### Finding the biaxial strain in the (10-10) plane that gives MoSiC2 (P3m1) the density we want

At which biaxial strain in the (10-10) plane does MoSiC2 (P3m1) reach a density of 5.42 g/cm³, within 0.01 g/cm³? I worked this out with LDA calculations in Quantum ESPRESSO 7.5. Only 0, +0.8, +1.6 and +2.4 % are available as settings for these runs.

The run at 0 % came first, with 5.52 g/cm³. With the current value too high, and given that stretching a crystal usually lowers its density, the sensible next step was +0.8 %. It produced 5.47 g/cm³. Drawing a straight line through the last two results puts the target near +1.60 %, so I went to the closest setting, +1.6 %, and got 5.42 g/cm³. This lands close enough to the target of 5.42 g/cm³, and the search ended after three runs.